### How the pressure sets the density of TiMoN2 (P6_3/mmc)

Using r2SCAN in the unnamed plane-wave code, we will search for the pressure at which the density of TiMoN2 (P6_3/mmc) comes to 7.370 g/cm³, allowing a deviation of 0.020 g/cm³. In this tutorial, the only settings we can run are 0, 4, 8, 12 and 16 GPa.

Starting at 8 GPa, the result is 7.451 g/cm³.

So far the value is too high. Since pressure raises the density, the next setting should lie on the side this points to, so we try 0 GPa. It gives 7.277 g/cm³.

A straight line through the last two runs reaches the target at about 4.3 GPa. The nearest available setting is 4 GPa, which gives 7.366 g/cm³.

This result is close enough to the target of 7.370 g/cm³, and the search stops here after three runs.